The search covers 11 sheets that contain sulfur. For each candidate, SIESTA calculates the effective hole mass with LDA. The target is 0.5 mₑ, with a tolerance of 0.1 mₑ. Structure relaxation was done in a separate step with PBE+D3(BJ). Each candidate has a band gap from earlier calculations. These values are collected in the following table.

| candidate | form | band gap (eV) |
|---|---|---|
| Hf2SeS3 | single layer | 0.72 |
| W3MoS8 | 2 layers | 1.23 |
| WMoSe3S | 2 layers | 1.06 |
| In4Se3S | single layer | 1.65 |
| Ga5InSe4S2 | 2 layers | 1.42 |
| W2SeS3 | single layer | 1.84 |
| HfS2 | 3 layers | 0.92 |
| Hf2TiSnS8 | 2 layers | 0.37 |
| Sn2SeS3 | 2 layers | 0.86 |
| GeSn3Se7S | 2 layers | 0.30 |
| Hf4TiS10 | 2 layers | 0.50 |

Earlier results cover sheets that contain sulfur. They show that a larger band gap mostly comes with a larger effective hole mass. The workflow uses this to pick candidates.

The search starts with Hf2SeS3. The result is 0.2 mₑ.

The target is higher than this result. The next choice is Sn2SeS3, whose band gap is larger, at 0.86 eV. It gives 0.4 mₑ.

This crystal meets the tolerance. The search among candidates is complete.